# Effective hole mass as a selection criterion for crystals that contain tin

This section describes a search among 10 crystals that contain tin for an effective hole mass of 0.66 mₑ, with a tolerance of 0.02 mₑ. Calculations are performed with r2SCAN+D3(BJ) in VASP, one candidate at a time. The crystal structures used here had been relaxed beforehand with PBE+D3(BJ).

Earlier calculations provide the band gap for each candidate. These values are collected below.

| candidate | structure | band gap (eV) |
|---|---|---|
| SnPb3I8 | P2/m | 2.334 |
| GeSnSe3S | Cm | 0.384 |
| SiSnSe2S2 | Pm | 0.400 |
| Mg2SnBr6 | C2/m | 2.927 |
| SnSeS | P1 | 0.991 |
| SnS2 | CdI2 type | 1.529 |
| CuSn3O4 | Fmm2 | 0.798 |
| Sn4Se5S3 | Pm | 0.820 |
| CdSn3O4 | P4mm | 0.412 |
| MgSn3O4 | P4mm | 1.121 |

Among crystals that contain tin, earlier results show that the effective hole mass is mostly larger where the band gap is larger. The candidates are chosen with this in mind.

The calculation of MgSn3O4 is carried out first and gives 0.97 mₑ. The last result exceeds the target. A candidate with a smaller band gap is therefore calculated: GeSnSe3S (0.384 eV), which yields 0.64 mₑ. The target is thereby met within the tolerance, and this crystal is taken as the one looked for.